The search concerns 12 crystals that contain cadmium, and the goal is a minimum direct gap of 2.117 eV, within 0.040 eV. With HSE06@PBE in GPAW, the candidates are calculated one at a time. For the structures themselves, a prior relaxation with r2SCAN was used.

Each candidate's mean atomic mass is known beforehand and appears in the table below.

| candidate | structure | mean atomic mass (u) |
|---|---|---|
| ZnCdSe2 | Pmc2_1 | 83.9 |
| MgCdGe2O4 | Pm | 43.2 |
| ZnCd2SeS2 | I-4m2 | 72.2 |
| Ca8MgCdSe10 | P3m1 | 62.4 |
| Cd4HgTe5 | I-4 | 128.8 |
| Cd5Se2S3 | Cm | 81.6 |
| Cd6TeS5 | C2 | 80.2 |
| CdPbSeS | R3m | 107.7 |
| Zn3CdTe2S2 | Cmm2 | 78.5 |
| BaCd2P2 | P-3m1 | 84.8 |
| MgCdO2 | R-3m | 42.2 |
| ZnCdSnO4 | Pmma | 51.5 |

Earlier results for crystals that contain cadmium show that those with a higher mean atomic mass mostly have a smaller minimum direct gap. This trend guides the choice of candidates. The search starts with Cd6TeS5. Its minimum direct gap is 1.645 eV. With the last value too low, ZnCdSnO4 is taken next, as its mean atomic mass (51.5 u) is lower. The calculation yields 2.112 eV. This crystal is the one sought, and the search ends after two runs.